Aim: find the biaxial strain in the (001) plane at which Fe2Co2NiPt (Amm2) has a volume per atom of 11.596 Å³ (tolerance 0.010 Å³). Method: EAM, run in LAMMPS. We are restricted to -1, 0, +1 and +2 %. Any other setting cannot be run.

Began at +2 % and got 11.628 Å³. As the value is too high and stretching a crystal usually gives it more volume, the search moves to 0 %. This gives 11.508 Å³. The last two runs, joined by a straight line, meet the target at roughly +1.5 %. Using +1 %, the nearest available, gives 11.568 Å³. Result: no setting found. +1 % and +2 % bracket the target of 11.596 Å³ but both miss it by more than the tolerance, and no setting lies between them. Best is +1 % (11.568 Å³). Linear estimate for the target: about +1.5 %.